**Net spin moment per atom among crystals of space group P4/mmm that contain aluminium**

Question: which of 8 crystals of space group P4/mmm that contain aluminium has a net spin moment per atom of 0.227 μB, within 0.030 μB? The net spin moment per atom is calculated with LDA in GPAW, one candidate at a time. Before these calculations, the structures were relaxed with PBEsol. We start from known values. Earlier calculations give the following density of states near the Fermi level for the candidates:

```
candidate,DOS within 0.2 eV of the Fermi level (states/eV per atom)
AlFe2Ir,1.4
La2AlFeO6,0.3
MnAl2Ni3,0.6
AlFe2Rh,1.0
Al5NiW2,0.6
Al5CoW2,0.5
MnAl2,0.8
AlFe2Co,1.0
```

The choice rests on earlier results for crystals of space group P4/mmm that contain aluminium. In these, the density of states near the Fermi level and the net spin moment per atom mostly rise together.

Start with MnAl2Ni3. Result: 0.683 μB.

The result is above the target. So the next pick is La2AlFeO6, with a lower density of states near the Fermi level of 0.3 states/eV per atom. It gives 0.226 μB.

That is close enough to 0.227 μB. This crystal is the answer.